This search looks for the share of As replaced by Sb at which the lattice parameter a of Ga2In2As3P (Pmm2) hits 4.2108 Å to within 0.0100 Å, using PET-OMat-S as implemented in UPET. The setup allows runs at 0, 16.7, 50, 83.3 and 100 % and at nothing in between.

At 0 % the result is 4.1624 Å.

The first run sat at one end of the available range and came out too low, so only settings on one side remain. The next run uses 50 % and gives 4.2862 Å.

A linear estimate from the last two runs points to about 20 %. We run at the closest available setting, 16.7 %, and get 4.2108 Å.

That is close enough to 4.2108 Å to count, so the search ends after three runs.